## Setting the volume per atom of Ge4Se3S (Pm) through the strain along [100] under uniaxial stress

At which strain along [100] under uniaxial stress does the volume per atom of Ge4Se3S (Pm) reach 22.85 Å³, within 0.01 Å³? rev-vdW-DF2 calculations in Quantum ESPRESSO 7.5 answer this. Calculations are available only at the following settings: -1, 0, +1 and +2 %.

Starting at 0 %, the value comes out as 22.92 Å³.

Because stretching a crystal usually gives it more volume and the value so far is too high, -1 % is the setting to try next. It gives 22.86 Å³. With this value inside the tolerance, the search is complete after two runs.